## Matching of a target band gap within a set of crystals that contain barium

Which of 8 crystals that contain barium has a band gap of 3.1 eV, to within 0.1 eV, is determined by calculating one candidate after another with HSE12 in VASP. All calculations were performed on structures previously relaxed with HSE06. The following table gives the known mean atomic mass of each candidate.

| candidate | structure | mean atomic mass (u) |
|---|---|---|
| BaCu2O2 | I4_1/amd | 59.3 |
| BaTi2PbO6 | Pmm2 | 53.6 |
| BaSrTi2O6 | Pmm2 | 41.7 |
| BaCaTi2O6 | Pmm2 | 36.9 |
| Ba2AlRuO6 | Fm-3m | 49.9 |
| BaMgF4 | Cmc2_1 | 39.6 |
| Ba2LuRuO6 | Fm-3m | 64.7 |
| Ba2TlRuO6 | Fm-3m | 67.6 |

Candidates were chosen with reference to earlier results for crystals that contain barium, which show that a higher mean atomic mass mostly goes with a smaller band gap.

1. A first calculation is performed for Ba2TlRuO6 and yields a band gap of 2.0 eV.
2. With the result below the target, Ba2LuRuO6 is selected next for its lower mean atomic mass of 64.7 u. This yields 2.7 eV.
3. A crystal with a lower mean atomic mass is required because the result lies below the target. BaCu2O2, with a mean atomic mass of 59.3 u, is calculated next and gives 3.1 eV.

For BaCu2O2, the calculated 3.1 eV meets the target of 3.1 eV, so no further candidates are calculated.